In this section I try to find which of 12 films with (100) faces has an ionisation energy of 5.17 eV to within 0.07 eV, calculating the ionisation energy of one candidate after another with AM05 in SIESTA 5.4.2. Before these calculations, the structures of the crystals had been relaxed with a different method, PBE. The following table summarises the band gap of each candidate as known from earlier calculations.

```
candidate,crystal structure,film,band gap (eV)
Zn4HgTeSe4(100),Imm2,4.2 Å,2.037
CsVAs2Te7(100),C2,5.3 Å,0.277
ZrO2(100),I4_1/amd,6.0 Å,3.434
CdHg4Se5(100),I-4m2,6.6 Å,1.027
MgZnO2(100),C2/m,6.4 Å,2.280
MgO(100),P4_2/mnm,11.1 Å,2.974
BaZrS3(100),Pnma,10.8 Å,0.894
ZnSiO3(100),C2/m,5.9 Å,3.175
Mg5TeSe3S(100),Imm2,8.6 Å,2.189
LiBeAs(100),P4/nmm,11.3 Å,1.220
In5AsN4(100),Imm2,5.5 Å,0.490
Pb5SeS4(100),Immm,8.6 Å,1.255
```

Since earlier results for films with (100) faces show that a larger band gap generally comes with a higher ionisation energy, this was used as a guide in the search.

1. I started with LiBeAs(100), and its ionisation energy comes out as 4.13 eV.
2. As this is too low, a crystal with a larger band gap was needed, so MgZnO2(100) (band gap of 2.280 eV) came next and gave 4.96 eV.
3. Since the result is too low, I chose a crystal with a larger band gap next, namely MgO(100) (2.974 eV), and it gives 5.19 eV.

As this falls within the allowed deviation from 5.17 eV, this crystal is the one that was sought, and the search stopped here.